The question is which of 11 crystals of space group R-3m that contain magnesium has a Fermi velocity of 10.4 ×10⁵ m/s, within 0.4 ×10⁵ m/s. I calculated candidates one at a time using PBEsol in Quantum ESPRESSO. I collected the volume per atom of the candidates from earlier calculations in this table:

| candidate | volume per atom (Å³) |
|---|---|
| MgAl | 19.1 |
| Mg | 22.6 |
| MgTi | 18.6 |
| MgCrO2 | 9.1 |
| MgSiAs2 | 18.7 |
| Mg2InN | 16.8 |
| MgAg | 18.1 |
| MgGeP2 | 17.5 |
| MgGeAs2 | 19.8 |
| MgCuO2 | 9.4 |
| MgCoO2 | 9.2 |

For crystals of space group R-3m that contain magnesium, earlier results point to a pattern: a larger volume per atom usually comes with a higher Fermi velocity. That is what I went by here.

1. For MgCoO2, the first one I calculated, the Fermi velocity is 1.4 ×10⁵ m/s.
2. Since the result is below the target, I picked MgGeAs2, with a larger volume per atom of 19.8 Å³. Its result is 6.5 ×10⁵ m/s.
3. That is too low, so next is a crystal with a larger volume per atom: Mg, with 22.6 Å³. It gives 10.2 ×10⁵ m/s.

This crystal is the match, and the search is finished after three runs.